For ZnSe (zinc blende), the pressure giving a minimum direct gap of 1.378 eV, to within 0.006 eV, was sought through a series of calculations with AM05 in Quantum ESPRESSO 7.5. The runs were restricted to the following settings: 0, 0.5, 1, 1.5 and 2 GPa.

The search began at 0 GPa, where the calculation gave 1.317 eV. At the outermost setting, the first run had returned a value below the target. The search continued on the one remaining side with 1 GPa, which gave 1.377 eV. This met the tolerance, and the search stopped after two runs.